Here we search for the strain along [110] under uniaxial stress that gives TaNbB2O8 (I-4m2) a volume per atom of 9.101 Å³, with a tolerance of 0.006 Å³, by running MACE-MPA-0 calculations in MACE 0.3.16. Runs are available at -1, 0, +1 and +2 % and at no other settings.

A first calculation at 0 % yields 9.133 Å³. Our current value is too high. Because stretching a crystal usually gives it more volume, the next run uses −1 %, and the result is 9.097 Å³. This is within the tolerance of the target, so the search ends here after two runs. An interpolation between the runs puts the exact target of 9.101 Å³ at about −0.89 %.